This search finds the share of Hg replaced by Cd that brings the Debye temperature of HgS (zinc blende) to 183.1 K, with a tolerance of 3.0 K. All runs were done with PET-OMAD-S in UPET. Keep in mind that the calculations are available at 0, 25, 50, 75 and 100 % and at no other settings.

Starting at 25 %, we obtain 167.4 K.

This falls short of the target, but the direction of change is not yet known. A run at 50 % gives 182.4 K. This is acceptably close to the target of 183.1 K, so the search is complete.